The pressure is varied until the lattice parameter a of Ta2O5 (C2/c), calculated with PET-OMat-S in UPET, lies within 0.01 Å of 12.87 Å. The choice is limited to 0, 2, 4 and 6 GPa, since runs are possible only there.

At 6 GPa, the first run gives 12.82 Å.

The value so far is too low. Since pressure usually shortens the lattice parameters, the next setting is 4 GPa, which gives 12.87 Å. The result is within the tolerance, and no further run is needed.